**Screening of crystals that contain copper with respect to volume per atom**

A crystal with a volume per atom of 12.719 Å³, within 0.400 Å³, was searched for among 13 crystals that contain copper. To this end, the volume per atom was computed with GPAW, using LDA, for one candidate at a time. The candidates are listed below together with their known mean atomic mass.

| candidate | structure | mean atomic mass (u) |
|---|---|---|
| Al2CuIr | P-6m2 | 77 |
| Cu3Ag3Pb2 | Pmm2 | 116 |
| Ti2CuMo | Heusler | 64 |
| CuBiH4 | Cmmm | 46 |
| CuAg5Sn6 | P-3m1 | 110 |
| Cu2Se | Pn-3m | 69 |
| AlCu2 | I4/mmm | 51 |
| LaCu2 | P6/mmm | 89 |
| Cu2HgI4 | P-42m | 119 |
| CuBO2 | I-42d | 27 |
| Al3NiCu2 | P4/mmm | 44 |
| GaCu2BSe4 | I-4 | 65 |
| ZnCu2SiSe4 | I-42m | 67 |

Earlier results for crystals that contain copper show that those with a higher mean atomic mass mostly have a larger volume per atom. This trend was used to guide the choice of candidates. The first candidate was Cu2HgI4, for which a volume per atom of 30.719 Å³ was obtained. Since the value exceeded the target, CuBO2, with a lower mean atomic mass of 27 u, was calculated next, yielding 7.729 Å³. A straight line through the last two results put the target at a mean atomic mass of about 47 u. Of the candidates left, CuBiH4 came nearest, at 46 u, and gave 10.646 Å³. According to a linear estimate, the target corresponded to a mean atomic mass of about 60 u. The next candidate was Ti2CuMo (64 u), which gave 14.104 Å³. Fitting a straight line to the last two results pointed to a mean atomic mass of about 57 u. Next was AlCu2, with 51 u, the nearest available. Result: 11.879 Å³. The search was ended without a match after five runs. From the results obtained and the rule used to guide the search, the wanted crystal would be expected to have a mean atomic mass between 51 u and 64 u, but none of the untried candidates falls within this interval. The closest value was found for AlCu2, at 11.879 Å³.